To find which of 11 crystals that contain antimony reaches a longitudinal speed of sound of 4.34 km/s within 0.07 km/s, the candidates are calculated in turn with PBE+D3(BJ) in VASP 6.6.1.

For each candidate, the volume per atom is already known from previous calculations and is listed below.

```json
[
  {"candidate": "Al3GaSb4 (P-43m)", "volume per atom (Å³)": 29.1},
  {"candidate": "Sb2Te3 (R-3m)", "volume per atom (Å³)": 31.4},
  {"candidate": "Al2SbAs (P3m1)", "volume per atom (Å³)": 25.9},
  {"candidate": "Al4Sb3As (P-43m)", "volume per atom (Å³)": 27.5},
  {"candidate": "Sb4Te5Se (C2/m)", "volume per atom (Å³)": 30.6},
  {"candidate": "GaAlSb2 (P-4m2)", "volume per atom (Å³)": 29.0},
  {"candidate": "AlGa3Sb4 (P-43m)", "volume per atom (Å³)": 28.9},
  {"candidate": "Al2SbAs (P-4m2)", "volume per atom (Å³)": 25.8},
  {"candidate": "GaSb (zinc blende)", "volume per atom (Å³)": 28.8},
  {"candidate": "Sb4Te3Se3 (P2/m)", "volume per atom (Å³)": 28.9},
  {"candidate": "Al3SbAs2 (I-4m2)", "volume per atom (Å³)": 24.8}
]
```

Among crystals that contain antimony, a larger volume per atom has mostly gone with a lower longitudinal speed of sound in earlier results. This trend guides the choice of candidates.

The search begins with Al2SbAs (P-4m2), which gives 5.17 km/s. Since the value is too high, a candidate with a larger volume per atom is chosen next. This is Al4Sb3As, whose volume per atom is 27.5 Å³, and its result is 4.92 km/s. From the last two points, a straight line predicts a volume per atom of roughly 31.4 Å³. The nearest remaining crystal is Sb2Te3, with 31.4 Å³. It yields 3.38 km/s. By a straight line through the two latest results, the target lies near a volume per atom of 29.0 Å³. So next is GaAlSb2, at 29.0 Å³: 4.36 km/s. This value matches 4.34 km/s within the tolerance, so this crystal is the one that was looked for.